Which of 8 crystals that contain phosphorus has an effective electron mass of 0.344 mₑ, within 0.010 mₑ? The effective electron mass is calculated with PBE+D3(BJ) in PySCF, one candidate at a time. Before these calculations, each structure was relaxed with PBEsol.

Earlier calculations give the following minimum direct gap for the candidates.

```
candidate          minimum direct gap (eV)
Al2AsP (R3m)                         2.223
Al4SbAs2P (R3m)                      0.759
In4AsP3 (Cm)                         0.341
InP (zinc blende)                    0.624
AlP (wurtzite)                       2.465
GaP (wurtzite)                       1.385
BP (wurtzite)                        2.786
InP (wurtzite)                       0.709
```

Among crystals that contain phosphorus, a larger minimum direct gap has mostly gone with a larger effective electron mass in earlier results, and the choice follows this.

The search starts with Al2AsP, which gives 0.315 mₑ.

To bring the value up, AlP follows, whose minimum direct gap of 2.465 eV is larger. Result: 0.316 mₑ.

Too low. Next comes BP, with a larger minimum direct gap of 2.786 eV, giving 0.340 mₑ.

This is the crystal that was sought, and the search ends.